Control of the electron affinity of LiAlO2 (R-3m) by way of the thickness of a film with (11-20) faces

The aim is to find the thickness of a film with (11-20) faces at which LiAlO2 (R-3m) has an electron affinity of 2.315 eV, to within 0.020 eV. Each run uses PBE in VASP 6.6.1. Runs can be performed at 4.2, 5.7, 7.1 and 8.5 Å and at no other settings.

The search begins at 5.7 Å, which gives 2.462 eV. The value is above the target, but the direction of change is not yet known. At 7.1 Å, a second run gives 2.397 eV. The direction was right and the step too short. At 8.5 Å, further on, the value is 2.323 eV. The target was 2.315 eV. This result is within the tolerance, so no further run is needed.